I want the strain along [001] under uniaxial stress at which InAs (zinc blende) has a mean nearest-neighbour distance of 2.6308 Å, to within 0.0006 Å. To find it, I run SOGGA calculations in VASP. Runs are only possible at -2.4, -1.2, 0, +1.2 and +2.4 %.

My first calculation is at 0 %, and the result is 2.6280 Å.

So far the value is too low. From physics, stretching a crystal usually moves its atoms apart. I therefore continue with +1.2 %, and the result is 2.6309 Å. The result lies within the tolerance, and I end the search.